The question is which thickness of a film with (11-20) faces gives CdTe (wurtzite) a band gap of 1.57 eV, with a tolerance of 0.02 eV. Runs with PBE in the unnamed plane-wave code settle it. Our calculations admit no settings other than 7, 9.3, 11.7 and 14 Å.

We begin at 14 Å and obtain 1.29 eV. With the first run at the outermost setting and its value too low, all remaining settings lie on a single side. The calculation therefore continues with 9.3 Å, which yields 1.58 eV. The result is close enough to the target of 1.57 eV, so no further run is needed.